# Matching a target maximum zone-centre phonon frequency without LO shift within crystals of four elements

Which of these 8 crystals of four elements reaches a maximum zone-centre phonon frequency without LO shift of 358 cm⁻¹ (within 10 cm⁻¹)? We check one candidate after another with PBEsol calculations in the unnamed code.

For each candidate the mean atomic mass is already available:

| candidate | structure | mean atomic mass (u) |
|---|---|---|
| TiTaNb2N4 | P3m1 | 59 |
| Mg2Zn2CdS5 | Imm2 | 45 |
| WMoSi2Ge2 | P4/mmm | 80 |
| TaRuWMo | F-43m | 140 |
| GaIn4AsP4 | R3m | 73 |
| HfTiSiGe | Cmm2 | 82 |
| Ti2VMoSi4 | Pmm2 | 44 |
| Ba2YNbO6 | Fm-3m | 55 |

Earlier results for crystals of four elements show that those with a higher mean atomic mass mostly have a lower maximum zone-centre phonon frequency without LO shift. We use that to pick the next candidate. First up is Ti2VMoSi4, with a maximum zone-centre phonon frequency without LO shift of 436 cm⁻¹. That is too high, so we pick a crystal with a higher mean atomic mass next: Ba2YNbO6, whose mean atomic mass is 55 u. It gives 805 cm⁻¹. Ba2YNbO6 does not follow the rule of thumb: its result moved away from the target. So the mean atomic mass is not everything, and we continue. To bring the value down, we choose a crystal with a higher mean atomic mass, namely TaRuWMo (140 u). The result is 234 cm⁻¹. To bring the value up, we choose a crystal with a lower mean atomic mass, namely HfTiSiGe (82 u). The result is 351 cm⁻¹. So this crystal matches within the tolerance, and the search stops here.